At which uniaxial strain along z does the volume per atom of AlN (zinc blende) come to 10.83 Å³, within 0.02 Å³? This is determined here with PBE calculations carried out in the unnamed code. Only the settings -3, -2.5, -2, -1.5, -1, -0.5, 0, +1, +1.5, +2, +2.5 and +3 % are available for the runs.

The search begins at -2.5 %, where the result is 10.40 Å³. Stretching a crystal usually gives it more volume, as is known from physics. With the current value too low, this fixes the side on which the next setting lies, and 0 % was therefore run. Its result was 10.67 Å³.

By a linear estimate from the two most recent runs, the target lies at about +1.48 %. The calculation at the nearest available setting, +1.5 %, gives 10.83 Å³. With this result the target of 10.83 Å³ is met within the tolerance, and the search ends.

The following table gathers the runs described above and gives them in the order in which they were done.

| strain (%) | volume per atom (Å³) |
|---|---|
| -2.5 | 10.40 |
| 0 | 10.67 |
| 1.5 | 10.83 |